**Screening crystals that contain aluminium for a target estimated Vickers hardness**

We search 11 crystals that contain aluminium for an estimated Vickers hardness of 13.3 GPa, allowing 0.4 GPa. The candidates are calculated one after another with PET-OMat-S+D3(BJ), using UPET 0.3.1.

From earlier calculations we know the formation energy of each candidate. These values are collected below.

| candidate | formation energy (eV/atom) |
|---|---|
| Al4As3P (R3m) | −0.45 |
| Al2Ga2BP5 (R3m) | −0.32 |
| Al3GaIn2N6 (Cm) | −0.83 |
| Al2PN (R3m) | −0.72 |
| AlBN2 (P3m1) | −1.09 |
| AlGa4In2Sb7 (Imm2) | −0.06 |
| Al4SbAsP2 (Pm) | −0.35 |
| Al2In4SbAs5 (Cm) | −0.17 |
| Al2GaSbP2 (P3m1) | −0.29 |
| Al6SbAs3P2 (Cm) | −0.38 |
| AlP (R-3m) | −0.30 |

The choice is guided by earlier results for crystals that contain aluminium, in which a higher formation energy mostly comes with a lower estimated Vickers hardness.

Our first choice is Al6SbAs3P2, and its estimated Vickers hardness is 5.8 GPa. Too low. A lower formation energy should help, so the next candidate is Al3GaIn2N6, with a formation energy of −0.83 eV/atom. It gives 13.5 GPa. With 13.5 GPa, Al3GaIn2N6 meets the target. In all, two runs were needed.